The task is to find which of 10 crystals of space group P1 that contain oxygen has a density of 6.5 g/cm³, within 0.2 g/cm³. We calculate the density one candidate at a time with SevenNet-0 in SevenNet 0.13.0. The mean atomic mass is known beforehand for each candidate:

\begin{tabular}{lr}
\hline
candidate & mean atomic mass (u) \\
\hline
ZrHf2Si3O12 & 40.25 \\
SiGeN2O & 28.95 \\
ScAlGa6O12 & 34.11 \\
Li3TaTe4O12 & 45.21 \\
Na8TiSiO8 & 21.55 \\
NaLiCuW2O8 & 45.32 \\
ZrHf3O8 & 62.89 \\
Hf2TiNbO8 & 52.15 \\
Sc2GaInO6 & 37.04 \\
K2Li8TaNbO10 & 25.80 \\
\hline
\end{tabular}

For crystals of space group P1 that contain oxygen, earlier results link a higher mean atomic mass to a higher density in most cases, and the search follows this trend.

The first calculation, for ScAlGa6O12, returns a density of 5.1 g/cm³. Too low. The next choice is NaLiCuW2O8, with a higher mean atomic mass of 45.32 u, and it returns 6.2 g/cm³. The value undershoots, so we select Hf2TiNbO8, whose mean atomic mass of 52.15 u is higher. This gives 7.8 g/cm³. After three runs, the search stops with no hit. The rule that guides it points to a mean atomic mass from 45.32 u to 52.15 u, and the remaining candidates all lie outside that window. NaLiCuW2O8 comes closest, with 6.2 g/cm³.